Uniaxial stress of Al2Ga2AsP3 (Amm2) as a function of strain along [010] under uniaxial stress, and where it meets the target

At what strain along [010] under uniaxial stress does the uniaxial stress of Al2Ga2AsP3 (Amm2) come to 0.81 GPa, within 0.07 GPa? The runs below, done with CHGNet 0.3.0 in the chgnet package, answer this. Keep in mind that we can run it at -2.4, -1.2, +1.2 and +2.4 %, and at no other setting.

The first run, at +2.4 %, gave 0.94 GPa. Up to now the value is too high. It is known that more stretching needs more tensile stress. Following that, the search moves on to -1.2 %, where the result is -0.68 GPa.

The results at -1.2 % and +2.4 % bracket the target, so the next run was at +1.2 %. It gave 0.57 GPa. Neither +1.2 % nor +2.4 % gives a result within the tolerance, although they are neighbouring settings and 0.81 GPa lies between their results. Of the two, +2.4 % comes closest, at 0.94 GPa. Drawing a straight line between the two results puts the target at about +2.0 %.